### Matching a given volume per atom among crystals of three elements

Among 10 crystals of three elements, the one with a volume per atom of 11.759 Å³, within 0.800 Å³, is sought. Candidates are calculated one after another with SevenNet-0, using SevenNet. For each candidate, the mean atomic mass is known in advance. The values are:

| candidate | structure | mean atomic mass (u) |
|---|---|---|
| TaSbS5 | I4mm | 66.14 |
| GaInBi2 | R3m | 150.63 |
| Zr3CrN4 | Pm-3m | 47.71 |
| ZrHf3Se8 | P-4m2 | 104.87 |
| MgCd7O8 | P3m1 | 58.70 |
| SrVBi2 | I4/mmm | 139.13 |
| CuSbTe2 | P-4m2 | 110.13 |
| ZnHgS2 | R-3m | 82.52 |
| MgPb3O4 | P4/mmm | 88.74 |
| Hf2AlN | R-3m | 99.49 |

The choice was guided by a trend found in earlier results for crystals of three elements: where the mean atomic mass is higher, the volume per atom is mostly larger as well.

For the first candidate, TaSbS5, the volume per atom comes out as 35.084 Å³.

This result is too high, so a crystal with a lower mean atomic mass is taken next: Zr3CrN4, with 47.71 u. It gives 11.632 Å³.

As the result lies within the tolerance, the search ended with this crystal.